The question considered is which of 13 crystals that contain carbon reaches an estimated Vickers hardness of 16.01 GPa, with a tolerance of 0.70 GPa. The estimated Vickers hardness is computed candidate by candidate, with PET-OMAD-S in UPET.

Each candidate's formation energy has already been calculated. The values are given in the table below.

```
candidate          formation energy (eV/atom)
Si4SnC5 (Cm)                            -0.01
Si3GeC2 (Imm2)                           0.07
Si5SnC6 (Cm)                            -0.02
Ge4SnC (I-4m2)                           0.45
Ge7C (P-43m)                             0.26
Si7GeC8 (P3m1)                          -0.18
Ge9Sn4C3 (P3m1)                          0.46
Si2GeSnC2 (I-4m2)                        0.40
Si2SnC (Pmm2)                            0.44
Si9C (Imm2)                              0.09
Ge5C3 (P-43m)                            0.56
Si7SnC8 (Pm)                            -0.08
Si4GeC3 (P-43m)                          0.17
```

For crystals that contain carbon, earlier results indicate that formation energy and estimated Vickers hardness mostly move in opposite directions. Candidates with a higher formation energy are therefore expected to have a lower estimated Vickers hardness.

1. Ge5C3 is taken first. Its estimated Vickers hardness comes out as 13.16 GPa.
2. This result is too low. A crystal with a lower formation energy is therefore next. This is Ge9Sn4C3, with a formation energy of 0.46 eV/atom. It gives 5.46 GPa.
3. For Ge9Sn4C3, the value departed from the target against expectation, which indicates that the formation energy is not the only relevant factor. Since the result is below target, Si9C is chosen for its lower formation energy of 0.09 eV/atom. It gives 9.01 GPa.
4. Too low, so the search moves to a lower formation energy. Si7GeC8, with -0.18 eV/atom, gives 25.67 GPa.
5. A linear estimate from the last two results places the target near a formation energy of -0.02 eV/atom. The closest remaining candidate is Si5SnC6, at -0.02 eV/atom, which yields 21.69 GPa.
6. To bring the result down, a crystal with a higher formation energy is chosen, namely Si3GeC2 at 0.07 eV/atom, and it yields 16.13 GPa.

As the result falls within the tolerance, this crystal is the one the search was for.